# Candidates among crystals of space group R-3c for a required band gap

Calculations with LAK in VASP were performed for one candidate at a time, in order to identify among 12 crystals of space group R-3c one whose band gap is 2.65 eV, within 0.20 eV. Prior to these calculations, the structures were relaxed with PBEsol.

The candidates are listed below together with their known mean atomic mass.

```
candidate  mean atomic mass (u)
FeCO3                     23.17
Pd2PtBi3                 172.48
NaNO3                     17.00
Au2I3                    154.93
MnCO3                     22.99
CrF3                      27.25
ScBSe3                    58.54
In2O3                     55.53
ScBO3                     20.75
Al2O3                     20.39
CoCO3                     23.79
Cs6I4O                   120.10
```

The selection was guided by earlier results for crystals of space group R-3c, in which a higher mean atomic mass is mostly accompanied by a smaller band gap. The first candidate is NaNO3, whose band gap was calculated as 3.64 eV. Too high a result led to the choice of a crystal with a higher mean atomic mass, namely In2O3 (55.53 u), which yielded 2.08 eV. A straight line through the last two results indicates a mean atomic mass near 41.45 u. Among those left, CrF3 (27.25 u) is nearest and gave 2.68 eV. This crystal is thus the one that was looked for, and no further candidates were calculated.